### Finding a target Fermi velocity among crystals of space group P2/m

I looked among 14 crystals of space group P2/m for a Fermi velocity of 6.316 ×10⁵ m/s, within 0.200 ×10⁵ m/s. The Fermi velocity was calculated for one candidate after another, with SCAN in VASP 6.6.1. All calculations start from structures that I relaxed earlier with PBEsol. I already had the mean atomic mass for each candidate, as given below.

| candidate | mean atomic mass (u) |
|---|---|
| AlNiCu2 | 53.19 |
| TaNbW2 | 160.38 |
| WMo3 | 117.92 |
| Fe2NiRu | 67.86 |
| CdAuPdPt | 152.72 |
| FeCo2Ni | 58.10 |
| Fe2NiIr | 90.65 |
| Co2CuAg | 72.32 |
| TaMo3 | 117.20 |
| Fe2NiPt | 91.37 |
| FeNiPt2 | 126.17 |
| NiMo3 | 86.64 |
| NbMo3 | 95.19 |
| MnFe2Ni | 56.33 |

For crystals of space group P2/m, earlier results indicate that a higher mean atomic mass mostly goes with a higher Fermi velocity, and I chose the candidates with this in mind.

My first calculation was for NiMo3. The result is 3.687 ×10⁵ m/s.

That is too low, so I turned next to a crystal with a higher mean atomic mass: CdAuPdPt, whose mean atomic mass is 152.72 u. It gives 6.121 ×10⁵ m/s.

I therefore take this crystal as the answer to the search, after two runs in total.